## Setting the share of Cl replaced by Br to match a wanted band gap for LiCl (rock salt)

Goal of this workflow: a band gap of 5.567 eV (within 0.070 eV) for LiCl (rock salt), reached by adjusting the share of Cl replaced by Br. Each run is a PBEsol calculation in Quantum ESPRESSO. You can choose from 0, 25, 50, 75 and 100 %. Other settings cannot be run.

Running at 100 % first, we obtain 4.978 eV.

With the first run at the end of the range already too low, every remaining candidate lies on one side. The workflow picks 50 % and obtains 5.540 eV. This is within the tolerance of the target, so the search stops here.